Tuning the Young's modulus of Al3In2P5 (Imm2) by share of P replaced by As

For Al3In2P5 (Imm2), the share of P replaced by As that gives a Young's modulus of 75.7 GPa, within 1.0 GPa, is sought with MACE-MPA-0 calculations in MACE 0.3.16. Runs can be made at 40, 60, 80 and 100 % and at no other settings.

Run one: 80 %, with 78.2 GPa. One run cannot tell which way lowers the value. A run at 40 % gives 89.8 GPa.

That step went the wrong way. Crossing to the other side, at 100 %, gives 72.6 GPa. Neither 80 % nor 100 % gives a result within tolerance of the target, 75.7 GPa, although the target lies between their results. The nearer one is 80 % (78.2 GPa). By a straight line between the two, the target would be reached at about 89 %.